On the biaxial strain in the (001) plane required for a given minimum direct gap of Sc4GeSnTe8 (C222)

At what biaxial strain in the (001) plane does the minimum direct gap of Sc4GeSnTe8 (C222) reach 0.213 eV, to within 0.005 eV? This question is addressed here by calculations with PBE in CP2K 2026.2. The set of settings at which calculations were possible is limited to 0, +1, +2 and +3 %.

A first run is made at 0 %, giving 0.277 eV. A value that is too high at an extreme setting leaves only one direction open. Accordingly, +2 % was examined next, and it gave 0.215 eV. With this result inside the tolerance, the search is complete after two runs.